## The number of layers required for a given band gap of CaCdI4 (P2/m)

This entry determines the number of layers at which CaCdI4 (P2/m) attains a band gap of 2.797 eV, within a tolerance of 0.004 eV. The calculations use r2SCAN+rVV10 and were run in the unnamed code. Before these calculations, the structures were relaxed with a different method, PBE+D3(BJ). The available settings are restricted to 1, 2, 3 and 4 layers, and no intermediate values can be computed.

The initial run is made at 1 layer. It gives 2.892 eV. The search began at a setting at the edge of the range, where the value proved too high. This leaves settings on a single side, of which 2 layers comes next. Its result is 2.821 eV. Since the last result approached the target without reaching it, the setting is moved further on, to 3 layers, yielding 2.798 eV. The result is thus close enough to the target, and the search is complete after three runs.